## Finding the right c-axis product of resistivity and mean free path among crystals of space group I4/mmm that contain tantalum

Which of 15 crystals of space group I4/mmm that contain tantalum has a c-axis product of resistivity and mean free path of 6.706 ×10⁻¹⁶ Ω m², within 0.400 ×10⁻¹⁶ Ω m²? We calculate the c-axis product of resistivity and mean free path with PBEsol in VASP 6.6.1, one candidate at a time. Here is the volume per atom of each candidate, as found in earlier calculations.

```
candidate  volume per atom (Å³)
TiTa2C3                    10.7
Ta2PtRu                    15.7
Ta3Mo2                     16.6
Ta2NbC3                    11.0
HfTa2C3                    11.3
TaNb2                      17.5
Ta2Ru                      16.2
TaNi2                      12.8
TaNi2Si2                   12.6
Ti2Ta3                     17.1
ZrTa2C3                    11.5
TaGe3                      16.8
Ta2CuRu                    15.0
Ta3Nb2                     17.6
Ta3W2                      16.8
```

Earlier results for crystals of space group I4/mmm that contain tantalum show that those with a larger volume per atom mostly have a smaller c-axis product of resistivity and mean free path. We use this to guide the choice.

We start with Ta2Ru. The result is 10.984 ×10⁻¹⁶ Ω m². That is too high. So next we pick a crystal with a larger volume per atom: Ta3Nb2, at 17.6 Å³. It gives 4.683 ×10⁻¹⁶ Ω m². A linear estimate through the last two points gives a volume per atom of about 17.2 Å³. Among the remaining crystals, Ti2Ta3 is nearest (17.1 Å³). We get 6.436 ×10⁻¹⁶ Ω m². So the search ends here, after three runs. This is the crystal we wanted.